**Finding the pressure that gives TiB2 (P6/mmm) a chosen bulk modulus**

The task is to find the pressure at which TiB2 (P6/mmm) has a bulk modulus of 263 GPa, to within 1 GPa. The calculations use PET-OMAD-S in UPET. Only the following settings are available for runs: 0, 2.5, 5 and 7.5 GPa.

At 0 GPa, the starting point, the result is 242 GPa.

An initial calculation at the limit of the range gave a value below the target. Only settings in one direction are therefore left, and 2.5 GPa follows with 254 GPa.

If the value changes linearly, the target lies at about 4.4 GPa. So we take 5 GPa, the nearest setting, and find 263 GPa.

The value falls within the tolerance, so no further runs are needed. In all, the search took three runs.